Calculations with PBE, run in GPAW, are used here to find the biaxial strain in the (0001) plane that brings the in-plane stress of Co3Sn2S2 (R-3m) to −1.13 GPa within 0.20 GPa. Runs are possible at -1, -0.5, +0.5 and +1 %, and at no other settings.

At +0.5 %, the starting point, the result is 0.98 GPa.

It is well established that more stretching needs more tensile stress. Given that the current value is too high, −0.5 % is the natural next choice, and it yields −1.03 GPa.

This lands close enough to the target of −1.13 GPa, and the search stops there.